The task is to determine the biaxial strain in the (110) plane that brings the minimum direct gap of WO3 (ReO3 type) to 1.54 eV ± 0.01 eV, by calculations with WC in FLEUR. The crystal structures were relaxed beforehand with PBE. Calculations are available only at -3, -2, -1 and 0 %.

A first calculation at -2 % yields 1.45 eV. Since the value is too low and one run cannot indicate the direction, 0 % is tried next and gives 1.59 eV. By a linear estimate from the two most recent runs, the target lies at about -0.7 %. At -1 %, the nearest available setting, the result is 1.54 eV. The target was 1.54 eV. This result is within the tolerance, so no further run is needed.